Worked example: searching films that contain platinum for a target density of states near the Fermi level

Here is a search problem. Which of these 13 films that contain platinum has a density of states near the Fermi level of 0.39 states/eV per atom to within 0.03 states/eV per atom? We answer it with the unnamed plane-wave code at the r2SCAN level, one candidate after another. The table below lists the mean nearest-neighbour distance of each candidate, known from earlier calculations.

| candidate | crystal structure | film | mean nearest-neighbour distance (Å) |
|---|---|---|---|
| Fe2Co3Pt15(111) | – | 11 Å, Fe at the surface | 2.69 |
| Li2Ga4PtRh(10-10) | R-3m | 6.3 Å | 2.56 |
| Hf2CuPt(110) | P4/mmm | 9.4 Å | 2.71 |
| Al2Cu2Pt(001) | C2/m | 17.8 Å | 2.50 |
| Pt2SiGe(100) | Pmma | 5.0 Å | 2.44 |
| GdPt3(111) | Cu3Au type | 4.7 Å | 2.80 |
| Mg2TaPt3(110) | P4/mmm | 8.1 Å | 2.71 |
| ZrPtGe2(100) | Pmn2_1 | 4.1 Å | 2.62 |
| Ni2Pd3PtSi3(010) | Amm2 | 10.6 Å | 2.33 |
| Ni4PtSi5(001) | – | 14 Å, Pt at the surface | 2.28 |
| MgPd2Pt5(100) | I4/mmm | 7.8 Å | 2.71 |
| Fe3Pt(311) | Cu3Au type | 4.4 Å | 2.49 |
| Sc2Pt3Si2(010) | Pbam | 13.0 Å | 2.53 |

For films that contain platinum, earlier results show the mean nearest-neighbour distance and the density of states near the Fermi level mostly rising together, so a larger mean nearest-neighbour distance suggests a higher density of states near the Fermi level. That guides our choice. The first candidate is MgPd2Pt5(100). Its density of states near the Fermi level comes out as 1.08 states/eV per atom. That's above the target. Next is Ni2Pd3PtSi3(010), whose mean nearest-neighbour distance is smaller at 2.33 Å, and it gives 0.30 states/eV per atom. Being below the target, the result points to a larger mean nearest-neighbour distance. For Pt2SiGe(100) (mean nearest-neighbour distance 2.44 Å), the calculation gave 0.15 states/eV per atom. The value for Pt2SiGe(100) went the wrong way. This shows that the mean nearest-neighbour distance is only a rough guide. Since the result is too low, Li2Ga4PtRh(10-10) comes next. Its mean nearest-neighbour distance of 2.56 Å is larger. The calculation gives 0.43 states/eV per atom. A linear estimate from the last two results suggests a mean nearest-neighbour distance of roughly 2.54 Å. We take Sc2Pt3Si2(010), whose mean nearest-neighbour distance of 2.53 Å is nearest, and get 0.38 states/eV per atom. The result is close enough, so the search can stop here with this crystal.